# Pressure as a control parameter for the lattice parameter a of Al2Cu9Ru (P-3m1)

The question addressed here is at which pressure the lattice parameter a of Al2Cu9Ru (P-3m1) reaches 4.036 Å, within 0.004 Å. It is answered by r2SCAN calculations in VASP. The set of settings at which runs are possible is limited to 0, 2.5, 5, 7.5 and 10 GPa.

A first calculation at 5 GPa gives 4.054 Å. The current value is too high. It is known that pressure usually shortens the lattice parameters. The search therefore moves to 7.5 GPa, which yields 4.036 Å. Since this is within the tolerance, the search terminates here, having required two runs.